The question is which strain along [001] under uniaxial stress brings the transverse strain of TiVSi4 (Amm2) to 0.3 %, within 0.1 %. It is answered by PBE calculations carried out with GPAW 26.7.0. Runs are available at -3, -1.5, +1.5 and +3 % and at no intermediate or further settings.

The first calculation is done at +3 % and gives -0.6 %.

So far the result is too low. From physics, a crystal that is stretched in one direction usually shrinks across it. Accordingly, -1.5 % was run next, and it gave 0.3 %. This is sufficiently close to the target of 0.3 %, so the search ends after two runs.